Selecting one of the crystals of space group Amm2 by its band gap

The search covers 9 crystals of space group Amm2. The goal is a band gap within 0.10 eV of 2.05 eV, computed with PW91 in GPAW for one candidate after another.

Each candidate's volume per atom is already available from earlier calculations, as shown here.

\begin{tabular}{lr}
\hline
candidate & volume per atom (Å³) \\
\hline
HfTiGe2O6 & 13.5 \\
In4As3P & 28.5 \\
Zn3CdSe4 & 26.2 \\
HfTiSn2O6 & 13.9 \\
Zn3CdO4 & 13.9 \\
Al3InAs3P & 24.1 \\
AlIn3As3P & 26.9 \\
GaIn3SbAs3 & 29.6 \\
HfTiPb2O6 & 14.0 \\
\hline
\end{tabular}

Earlier results for crystals of space group Amm2 show that those with a larger volume per atom mostly have a smaller band gap. This guides the choice.

1. The first candidate is AlIn3As3P, with a band gap of 0.20 eV.
2. The last result is below the target, so HfTiSn2O6 follows, whose volume per atom of 13.9 Å³ is smaller. It yields 2.10 eV.

This crystal is the match, and the search concludes.